**Locating the strain along [1-100] under uniaxial stress at which SrCd2As2 (P-3m1) attains a target mean nearest-neighbour distance**

For SrCd2As2 (P-3m1), we seek the strain along [1-100] under uniaxial stress that yields a mean nearest-neighbour distance of 2.852 Å to within 0.001 Å, by means of optB88-vdW calculations in SIESTA. Runs are available exclusively at 0, +1, +2 and +3 %, and no intermediate settings were examined.

A first run is performed at 0 % and gives 2.849 Å.

The result to date is too low. It is established that stretching a crystal usually moves its atoms apart, so the search continues with +2 %, for which a value of 2.855 Å is obtained.

From a linear estimate through the last two points, the target should lie at roughly +1.0 %. At +1 %, the closest available setting, we obtain 2.852 Å.

This value meets the target within the tolerance, and no further calculations are required.